Task: determine the strain along [010] under uniaxial stress for which the transverse strain of Zr6HfTiN8 (P2/m) equals 0.77 % to within 0.08 %, using r2SCAN calculations in VASP. Restrict the search to -3, -1.5, +1.5 and +3 %, since these are the only settings at which runs can be carried out.

Starting at +3 %, the calculation gives -0.80 %. At present the value is too low. It is known that a crystal that is stretched in one direction usually shrinks across it, so the search moves to -1.5 %. This gives 0.40 %.

Linearly, the target would lie at about -2.9 %. The closest setting available is -3 %. It gives 0.80 %. This falls within the tolerance, which ends the search.